This memo reports a search for the share of Zn replaced by Mg at which Zn6Al3GaO12 (Cm) has a band gap of 1.70 eV, to within 0.05 eV. All runs use PBE in SIESTA. Only the following settings can be checked: 0, 16.7, 50, 83.3 and 100 %.

Starting at 83.3 % yields 2.86 eV.

Since the value is too high and the direction is not yet known, a second run was made at 100 %. It gives 3.22 eV.

From the last two points, a linear estimate places the target at about 29 %. The run at 16.7 %, the closest setting, returns 1.84 eV.

Since the last step moved toward the target without reaching it, the next run is at 0 %. Result: 1.61 eV.

Result of the search: no setting found. The target, 1.70 eV, falls between the values for the neighbouring settings 0 % and 16.7 %, and neither is close enough. 0 % is nearer, at 1.61 eV. Interpolating linearly, the target would be reached at about 7 %.